I wanted to find the share of Zr replaced by Hf at which the effective hole mass of La2Zr2O7 (Fd-3m) reaches 0.893 mₑ, within 0.007 mₑ, using r2SCAN calculations in the unnamed code. My runs are restricted to a fixed set of settings, namely 25, 50, 75 and 100 %.

The first run, at 75 %, gave 0.826 mₑ. With the value too low and only one run done, I chose 25 % as a probe. It gave 0.888 mₑ. The result lies within the tolerance of the target, so no further runs are needed.